## Finding the biaxial strain in the (010) plane that gives SrBiIO2 (Cmcm) the strain normal to the plane we want

We want the biaxial strain in the (010) plane at which the strain normal to the plane of SrBiIO2 (Cmcm) reaches -0.8 %, within 0.1 %, and we find it with PBEsol calculations in SIESTA. The settings we can actually compute are -1, -0.5, +0.5 and +1 %, and that is the full list.

Our first try is at -1 %, and it comes out at 1.0 %. Right now we are too high. Here the physics helps: a crystal that is stretched in a plane usually gets thinner across it. That points us to -0.5 %, which gives 0.5 %.

A straight line through the last two runs hits the target at about +0.80 %. The nearest setting we can use is +1 %, and it gives -1.0 %. With the target trapped between -0.5 % and +1 %, we run +0.5 % next, which gives -0.5 %. We end up stuck between +0.5 % and +1 %. They are neighbours, and -0.8 % lies between their results, yet neither is within the tolerance. +1 % comes closest with -1.0 %. A straight line between the two puts the target at roughly +0.80 %.